# Solution: the share of In replaced by Sc needed for a given density of AlGaIn2O6 (R3)

Problem: find the share of In replaced by Sc for which the density of AlGaIn2O6 (R3) is 4.88 g/cm³, within 0.09 g/cm³. Method: calculations with PBE, carried out in VASP 6.6.1. The available settings are 0, 25, 50, 75 and 100 %, and no other values can be run.

We start at 0 %. The result is 6.35 g/cm³. Next comes 25 %, which gives 5.89 g/cm³. It is chosen because the first run, made at the extreme setting, gave a value that was too high, so only settings on the opposite side are left to try. The linear estimate from the last two runs is about 80 %. The closest setting we can use is 75 %, and there the result is 4.94 g/cm³. Since this value lies within the tolerance, no further run is needed.

The table below lists every run described above, in the order in which it was made.

```
share replaced (%)  density (g/cm³)
0                              6.35
25                             5.89
75                             4.94
```